In this example we search for a value of the pressure. At that value, the density of Zr2HfPb3Se9 (P3m1) should be 6.705 g/cm³, give or take 0.020 g/cm³. We use PBEsol in GPAW for every run. Keep in mind that only a few settings are available. They are 0, 1, 2 and 4 GPa.

Let us start with 0 GPa. The result is 6.459 g/cm³. The current value is too low. Here the physics helps, since pressure raises the density. The next setting is therefore 1 GPa. It gives 6.581 g/cm³. A straight line through the two latest points crosses the target at roughly 2.0 GPa. So we go to 2 GPa, the nearest setting. This gives 6.697 g/cm³. The result is close enough to the target of 6.705 g/cm³. We can stop the search now.

For reference, the following table collects all the runs in the order we made them.

```
pressure (GPa)  density (g/cm³)
0                         6.459
1                         6.581
2                         6.697
```